Calculations in VASP 6.6.1 with r2SCAN give the formation energy of one candidate at a time. The search covers 9 crystals that contain magnesium. The target is -1.986 eV/atom, within 0.040 eV/atom. Each candidate has a known mean nearest-neighbour distance. These values come from earlier calculations and are listed below.

| candidate | structure | mean nearest-neighbour distance (Å) |
|---|---|---|
| Mg2SO | P4/mmm | 2.376 |
| MgHgSn2As4 | I-4 | 2.623 |
| MgZnCd2Se4 | Imm2 | 2.540 |
| Mg2Cd2Te2SeS | Pmm2 | 2.612 |
| Mg6AgSb | Amm2 | 2.931 |
| Mg3Ir | P6_3/mmc | 2.657 |
| Mg10GaTl | C2 | 3.064 |
| MgZn2TeSe2 | P3m1 | 2.522 |
| MgCd7Si4 | P-43m | 2.762 |

A rule from earlier results applies to crystals that contain magnesium. Those with a larger mean nearest-neighbour distance mostly have a higher formation energy. So the mean nearest-neighbour distance guides the choice. The search begins with Mg6AgSb. It gives -0.086 eV/atom. Too high. We move to a smaller mean nearest-neighbour distance and pick Mg2SO (2.376 Å). The result is -1.958 eV/atom. The result matches -1.986 eV/atom within the tolerance. The search among the crystals stops here.